The aim of this numerical experiment is to find, among 12 films that contain tungsten, one whose surface energy is 2.95 J/m² within 0.09 J/m². The surface energy is calculated with PBE in VASP, one candidate at a time. The table below gives, for each candidate, the mean nearest-neighbour distance obtained in earlier calculations.

| candidate | crystal structure | film | mean nearest-neighbour distance (Å) |
|---|---|---|---|
| W2Mo(010) | Fmmm | 4.5 Å | 2.60 |
| HfWC(11-20) | P3m1 | 7.8 Å | 2.11 |
| CrW4(0001) | R-3m | 13.5 Å | 2.62 |
| NbW2Si6(100) | C2/m | 12.0 Å | 2.58 |
| TiAl6W(010) | C2/m | 9.5 Å | 2.67 |
| Li4WO4(101) | I4/m | 8.8 Å | 1.89 |
| WP(100) | Pnma | 11.4 Å | 2.46 |
| W2MoSi6(010) | Fmmm | 7.9 Å | 2.55 |
| TiWN(11-20) | P3m1 | 6.0 Å | 2.02 |
| TaWO4(010) | Cmmm | 3.5 Å | 1.98 |
| HfWO4(100) | P2_1 | 5.0 Å | 1.99 |
| Cu5W(10-10) | P6_322 | 3.9 Å | 2.47 |

Among films that contain tungsten, a larger mean nearest-neighbour distance has in earlier results mostly gone together with a higher surface energy. The search uses this to decide which candidate to try.

1. As the first candidate we take TaWO4(010). Its surface energy comes out at 1.32 J/m².
2. The result is below the target, so we continue with Cu5W(10-10), a candidate with a larger mean nearest-neighbour distance (2.47 Å), and obtain 1.69 J/m².
3. Since the result lies below the target, we turn to a crystal with a larger mean nearest-neighbour distance, namely CrW4(0001) at 2.62 Å. It gives 3.69 J/m².
4. By a straight line through the last two results, the target lies near a mean nearest-neighbour distance of 2.56 Å. W2MoSi6(010) comes closest among the rest (2.55 Å) and gives 2.38 J/m².
5. The straight line through the last two results hits the target near 2.58 Å in mean nearest-neighbour distance. Of the crystals left, NbW2Si6(100) is nearest, with 2.58 Å. It comes out at 2.22 J/m².
6. The result for NbW2Si6(100) moved away from the target, contrary to the rule of thumb, so the mean nearest-neighbour distance is evidently not the only factor. The search continues nonetheless. To raise the value toward the target, a crystal with a larger mean nearest-neighbour distance is chosen next: W2Mo(010), at 2.60 Å, which gives 2.96 J/m².

With this value inside the tolerance, the crystal sought has been found, and the search ends after six runs.